We seek the pressure at which LaYGa2O6 (P4/mmm) has a volume per atom of 11.157 Å³, to within 0.060 Å³, and we use PBE in Quantum ESPRESSO to find it. We can run the calculation only at 0, 3, 6 and 12 GPa.

At 0 GPa, the starting point, the calculation yields 11.627 Å³. So far the value is too high. Given that pressure lowers the volume per atom, the search turns to 6 GPa, where the calculation yields 11.271 Å³. The direction is correct, yet the step falls short. The next run, at 12 GPa, lies further on and yields 10.967 Å³. The settings 6 GPa and 12 GPa are neighbours, and the target 11.157 Å³ lies between their results, yet neither result falls within the tolerance. The closer of the two is 6 GPa, with 11.271 Å³. A straight line between the two results reaches the target at about 8.3 GPa.